We search for the biaxial strain in the (100) plane that gives Ga2O3 (C2/m) a minimum direct gap of 3.10 eV within 0.01 eV. The minimum direct gap is calculated with r2SCAN in the unnamed plane-wave code. Only the settings -2.4, -1.2, 0, +1.2 and +2.4 % are available for calculation.

The search starts at 0 %, which gives 3.05 eV.

The value is too low. The direction is not yet known, so a further run is made at +1.2 %. It yields 3.00 eV.

A linear estimate gives about -1.2 %. The nearest setting that can be used is -1.2 %. It gives 3.10 eV.

This result matches the target of 3.10 eV within the tolerance. The search ends here, after three runs.

All runs described above are collected in the following table in chronological order.

| strain (%) | minimum direct gap (eV) |
|---|---|
| 0 | 3.05 |
| 1.2 | 3.00 |
| -1.2 | 3.10 |